The question was at which biaxial strain in the (110) plane the minimum direct gap of BaSrZr2O6 (P4/mmm) reaches 3.412 eV, within 0.007 eV. It was answered by calculations with PBE in VASP. No runs can be made at settings other than -2.4, -1.6, -0.8 and 0 %.

The search was started at 0 %, where 3.502 eV was obtained.

Since the first run already used an extreme setting and its value came out too high, the search could only continue in one direction. The next run was made at -1.6 %, which gave 3.413 eV. With this result the target of 3.412 eV is reached within the tolerance, and the search was ended after two runs.